Matching a set minimum direct gap within crystals that contain zinc

Among 16 crystals that contain zinc, one with a minimum direct gap within 0.300 eV of 7.431 eV is sought. Calculations with HSE06@PBE in GPAW are run for one candidate at a time. Before these calculations, the crystal structures had been relaxed with PBEsol. Known values of mean atomic mass for all candidates are listed here.

<table>
<tr><th>candidate</th><th>structure</th><th>mean atomic mass (u)</th></tr>
<tr><td>ZnSe</td><td>zinc blende</td><td>72</td></tr>
<tr><td>MgZnSe2</td><td>R3m</td><td>62</td></tr>
<tr><td>Zn3Te2Se</td><td>I-4m2</td><td>88</td></tr>
<tr><td>Zn6Se5S</td><td>P3m1</td><td>68</td></tr>
<tr><td>Ca2MgZnI2N2</td><td>Cmm2</td><td>56</td></tr>
<tr><td>MgZnF4</td><td>Cmmm</td><td>28</td></tr>
<tr><td>ZnCd2SeS2</td><td>I-4m2</td><td>72</td></tr>
<tr><td>CaZnF4</td><td>Cmmm</td><td>30</td></tr>
<tr><td>Zn2Be2Te2SeS</td><td>P3m1</td><td>64</td></tr>
<tr><td>Zn5Te4Se</td><td>I-4</td><td>92</td></tr>
<tr><td>Rb2MgZnF6</td><td>P4/mmm</td><td>37</td></tr>
<tr><td>MgZn5Te3S3</td><td>P3m1</td><td>69</td></tr>
<tr><td>ZnBe2Cd3Te6</td><td>P1</td><td>99</td></tr>
<tr><td>Zn3CdHg2Se6</td><td>Cm</td><td>99</td></tr>
<tr><td>Zn3CdO4</td><td>Cm</td><td>47</td></tr>
<tr><td>CaZnSeS</td><td>R3m</td><td>54</td></tr>
</table>

Within crystals that contain zinc, earlier results point to a smaller minimum direct gap for those with a higher mean atomic mass, in most cases. This serves as a guide in the search. Starting with ZnSe, the calculation gives 2.363 eV. That is too low, so a crystal with a lower mean atomic mass comes next: CaZnF4, with 30 u. It gives 7.502 eV. The search ends here, since this crystal meets the target of 7.431 eV.